Here we're looking for the thickness of a film with (100) faces that gives V8N (P4_2/mnm) a mean nearest-neighbour distance of 2.1855 Å, within 0.0006 Å. The calculations are done with SevenNet-l3i5 in SevenNet. The runs are limited to 4.3, 8.6, 12.9 and 17.2 Å, with nothing in between.

First try: 17.2 Å, which gives 2.1962 Å. Too high on the first try, and that was at the end of the range, so there is nothing further in that direction. We go to 12.9 Å, which comes out at 2.1942 Å. We're getting closer, but we need to go further. At 8.6 Å we get 2.1938 Å. The last step helped but fell short. Going on to 4.3 Å, we get 2.1851 Å. That lands inside the tolerance around the target of 2.1855 Å, so we stop.